Using MACE-MPA-0 in MACE, we search for the biaxial strain in the (111) plane that gives KTaO3 (cubic perovskite) a density of 6.74 g/cm³, within 0.01 g/cm³. The choice is limited to 0, +0.8, +1.6 and +2.4 %, because runs were possible only at these settings.

We start at +1.6 %, which gives 6.66 g/cm³. Up to this point the value was too low. It is known that stretching a crystal usually lowers its density, so the search moved to +0.8 % and obtained 6.73 g/cm³. The difference from the target is within the tolerance, and the search was complete after two runs.